### Choosing biaxial strain in the (010) plane to set the volume per atom of Si3Sn (Fmm2)

Question: what biaxial strain in the (010) plane gives Si3Sn (Fmm2) a volume per atom of 24.73 Å³, within 0.04 Å³? The runs below use PBEsol as implemented in VASP. Runs are available at -1.5, -0.75, 0, +0.75 and +1.5 % and at no other settings.

Run one, at 0 %: 24.54 Å³. Result so far: too low. It is known that stretching a crystal usually gives it more volume, which points to +1.5 %. That run gives 24.92 Å³.

A linear estimate from the two latest runs gives about +0.75 %. The closest setting I can use is +0.75 %. It gives 24.74 Å³. It matches the target of 24.73 Å³ within the tolerance. Search complete.